The question was at which share of Te replaced by Se the density of HgTe (zinc blende) comes to 7.839 g/cm³, within 0.007 g/cm³. We answered it with PBEsol calculations in Quantum ESPRESSO 7.5. Runs can be performed at 0, 25, 50 and 75 %, and at no other setting.

The initial run at 75 % resulted in 7.986 g/cm³. The search began at an extreme setting. That run gave a value above the target. All remaining candidates therefore lie on one side. The next run, at 50 %, gives 7.938 g/cm³.

Since the last step moved toward the target without reaching it, we went on to 25 %. This gave 7.891 g/cm³. The last step went the right way but not far enough, so the next run was at 0 %, further on. It gave 7.837 g/cm³. This meets the tolerance. In total, the search required four runs.